Strain along [100] under uniaxial stress as a control on the volume per atom of B3AsN2 (I-4m2)

This section traces a search for the strain along [100] under uniaxial stress at which the volume per atom of B3AsN2 (I-4m2) equals 8.06 Å³, within 0.01 Å³, based on PBEsol calculations performed in VASP. Calculations are available only at the following settings: -3, -2, -1 and 0 %.

Starting at 0 %, the result is 8.12 Å³.

The current value is too high, and the physics offers a clear guide here: stretching a crystal usually gives it more volume. Following this, the search turns to -2 %, where the value is 8.00 Å³.

Fitting a straight line to the last two results gives an estimate of about -1.0 %. The nearest available choice is -1 %, where the calculation returns 8.06 Å³.

That result is close enough to the target, so no further runs are needed. In total the search took three runs.